Which of 15 crystals of space group P6mm that contain oxygen has a density of 5.12 g/cm³, within 0.20 g/cm³? The density is calculated for one candidate at a time with PBE in VASP 6.6.1. Known values of mean atomic mass for the candidates:

| candidate | mean atomic mass (u) |
|---|---|
| Ca2Ta3O | 106.5 |
| Ge2BiO2 | 77.2 |
| Mg2Te3O | 74.6 |
| La2Zr3O | 94.6 |
| ZnCd3SO | 75.1 |
| Na3AlO3 | 20.6 |
| BaHf3O2 | 117.5 |
| BiO4 | 54.6 |
| Na2Al2O | 23.2 |
| GeSn2O2 | 68.4 |
| Sr2AlO | 54.6 |
| KGeO | 42.6 |
| PbH2O3 | 42.9 |
| BiO | 112.5 |
| In3GeO2 | 74.8 |

Earlier results for crystals of space group P6mm that contain oxygen show that those with a higher mean atomic mass mostly have a higher density. This guides the choice.

First calculated: Ge2BiO2, at 7.54 g/cm³.

The value is above the target, so PbH2O3 comes next. Its mean atomic mass, 42.9 u, is lower, and its result is 6.38 g/cm³.

Since the value is above the target, a candidate with a lower mean atomic mass follows: Na2Al2O, at 23.2 u. Result: 1.76 g/cm³.

Joining the last two results by a straight line, the target corresponds to a mean atomic mass near 37.5 u. Next is KGeO, at 42.6 u, giving 2.22 g/cm³.

The search stops here with no match. For the mean atomic mass, the results so far and the search rule give a range of 42.6 u to 42.9 u, which contains no untried candidate. In total, four runs were made, and the closest was PbH2O3 with 6.38 g/cm³.